The following runs, performed with LDA in Quantum ESPRESSO 7.5, seek the strain along [0001] under uniaxial stress that brings the volume per atom of WSi2 (P6_222) to 13.20 Å³, with a tolerance of 0.01 Å³. Calculations are available only at the following settings: -1, 0, +1 and +2 %.

A first calculation at 0 % returns 13.08 Å³. So far the result is too low. It is known that stretching a crystal usually gives it more volume. The search therefore moves to +2 %, which yields 13.20 Å³. With this result inside the tolerance, the search is complete after two runs.